To find a crystal with a Fermi velocity of 2.56 ×10⁵ m/s (tolerance 0.30 ×10⁵ m/s) among 9 crystals with the zinc-blende structure, we calculated candidates individually with revTPSS in VASP 6.6.1.

For every candidate, the mean atomic mass is available beforehand, as listed below.

\begin{tabular}{lr}
\hline
candidate & mean atomic mass (u) \\
\hline
NbN & 53.46 \\
NdO & 80.12 \\
MoC & 53.98 \\
TaGe & 126.79 \\
PtSi & 111.58 \\
ZrTe & 109.41 \\
CuSe & 71.26 \\
PtGe & 133.86 \\
GePb & 139.91 \\
\hline
\end{tabular}

Among crystals with the zinc-blende structure, a higher mean atomic mass has mostly gone with a higher Fermi velocity in earlier results. The search was guided by this relation.

1. With NdO as the first candidate, the Fermi velocity is 0.70 ×10⁵ m/s.
2. Being too low, the value calls for a higher mean atomic mass. For ZrTe, with 109.41 u, the result is 2.46 ×10⁵ m/s.

No other candidates were needed, because this crystal meets the target of 2.56 ×10⁵ m/s within the tolerance.